The Debye temperature of crystals that contain aluminium: a search for a given value

To find a crystal among 14 crystals that contain aluminium with a Debye temperature of 628.50 K, within 20.00 K, the candidates were calculated one by one with r2SCAN, using VASP. Earlier calculations had provided the volume per atom for every candidate. These values are given in the following table.

| candidate | volume per atom (Å³) |
|---|---|
| Cr2Al (I4/mmm) | 12.3 |
| AlB2Sb3 (Imm2) | 21.6 |
| LaAlO3 (cubic perovskite) | 10.8 |
| ScAlGaN3 (P3m1) | 9.7 |
| Al3GaOs2 (C2) | 13.9 |
| ScAl3 (Cu3Au type) | 17.1 |
| Mg2AlCuS4 (I-42m) | 20.4 |
| NbAlO4 (P2/c) | 10.0 |
| AlGaBiAs (I2_12_12_1) | 27.0 |
| Al4SeCN2 (I-42m) | 13.1 |
| AlTlSb2 (P-4m2) | 33.1 |
| TaNbAl6 (Cmmm) | 15.7 |
| Al2Ru (Fddd) | 13.7 |
| Y3AlP4 (Pm-3m) | 21.8 |

In selecting candidates, I relied on the trend found earlier for crystals that contain aluminium: those with a larger volume per atom mostly showed a lower Debye temperature.

First, Mg2AlCuS4 was calculated, with a result of 383.32 K. The result was too low. A candidate with a smaller volume per atom was therefore chosen, LaAlO3 at 10.8 Å³, and it gave 689.70 K. A straight line through the last two results placed the target at a volume per atom of about 12.7 Å³. Of the remaining candidates, Cr2Al came nearest, with 12.3 Å³, and gave 623.69 K. This crystal met the target within the tolerance, which concluded the search after three runs.